At what biaxial strain in the (001) plane does the volume per atom of SiGeN2O (Cm) come to 13.060 Å³ (within 0.050 Å³)? To find out, we ran PET-OMat-S calculations in UPET. The available settings are -1.5, 0, +1.5 and +3 %, and no others can be run.

Starting at −1.5 %, we get 12.701 Å³. Given that stretching a crystal usually gives it more volume, and with the last value too low, the search moves on to +1.5 %. That run gives 13.379 Å³.

A linear estimate based on the last two runs lands at about +0.1 %. The run at the nearest setting, 0 %, gives 13.053 Å³. That lands within the tolerance, so we are done after three runs.